# Finding a wanted change in volume per atom among point defects in crystals that contain oxygen

Which of 9 point defects in crystals that contain oxygen reaches a change in volume per atom of 0.8 %, within 0.2 %? MACE-MPA-0 calculations in MACE 0.3.16 test one candidate at a time.

From earlier calculations, the candidates have the following distances to the site's neighbours:

```
candidate  crystal structure                                          defect  mean distance to neighbours (Å)
ZrGeO4                  F222  25% P, +1.5% biaxial strain in the (110) plane                           2.6086
Li2PNO6                  R32                                          25% Pt                           2.2621
HfSnO4                Pmn2_1                                         12.5% N                           2.1131
MgCu2O3                 Pmmn                      Na-doped, cell of 48 atoms                           2.3299
CaGe2O5                 Pbam                      Se-doped, cell of 32 atoms                           2.3408
ZrHfO4                P2_1/m                      In-doped, cell of 24 atoms                           2.2761
SiGeN2O                   Cm                       P-doped, cell of 30 atoms                           2.1696
Mg4SiGeO8               Ima2                      Na-doped, cell of 28 atoms                           2.2343
NaLiNb2O6                 R3                                          25% Ti                           1.8644
```

Since a larger distance to the site's neighbours has mostly meant a larger change in volume per atom for point defects in crystals that contain oxygen in earlier results, the next candidate is picked by its distance to the site's neighbours.

The search starts with Na-doped MgCu2O3, which gives 1.3 %. This is too high. The next candidate should have a smaller distance to the site's neighbours. In-doped ZrHfO4, at 2.2761 Å, gives 2.1 %. The result for In-doped ZrHfO4 moved away from the target, against the rule of thumb, so distance to the site's neighbours is not all that counts. The search goes on. To come down, the next choice is P-doped SiGeN2O, whose distance to the site's neighbours of 2.1696 Å is smaller. It gives 2.6 %. Moving away from the target, P-doped SiGeN2O shows that distance to the site's neighbours is not the only factor. The search goes on. To come down, the next choice is HfSnO4 with 12.5% N, whose distance to the site's neighbours of 2.1131 Å is smaller. It gives 0.8 %. This crystal is the one the search was looking for.